Which of 14 crystals that contain indium reaches a band gap of 0.36 eV, within 0.05 eV, is settled by calculation. With r2SCAN in VASP, the candidates are treated one at a time. Earlier calculations give the formation energy of every candidate. These values are collected in the following table.

```
candidate      structure  formation energy (eV/atom)
AgInTe2          P-42_1m                     -0.2213
InCuAu             P-6m2                     -0.0202
AlInAg2Te4        P222_1                     -0.4051
AlGaInSbAs2           Pm                     -0.3594
AlInCu2Te4           I-4                     -0.3989
Ba3In2S3O3          Imm2                     -1.9357
MgIn2SnAs4          Aem2                     -0.3970
Al4In2SbAs3P2         Cm                     -0.4866
GaIn5As5N           P3m1                     -0.1460
Y2AlIn3N6           Amm2                     -0.7636
In4GeP2Te          I-42m                     -0.2764
Al5InAs6              Pm                     -0.5814
KInTe2            I4/mcm                     -0.8917
Ba10Al10InSb        Pmm2                     -0.4502
```

In earlier results for crystals that contain indium, the crystals whose formation energy is higher mostly have a band gap that is smaller. This trend guides the choice.

We begin with AlInCu2Te4 and obtain 0.96 eV. Too high. Following the rule of thumb, we choose InCuAu, whose formation energy of -0.0202 eV/atom is higher, and find 0.00 eV. A straight line through the last two results puts the target at a formation energy of about -0.1622 eV/atom. Of the remaining candidates, GaIn5As5N comes nearest, at -0.1460 eV/atom, and it gives 0.00 eV. This is too low, so the next candidate should have a lower formation energy: MgIn2SnAs4, with a formation energy of -0.3970 eV/atom. It gives 0.34 eV. Since the result is within the tolerance, the search has found its crystal.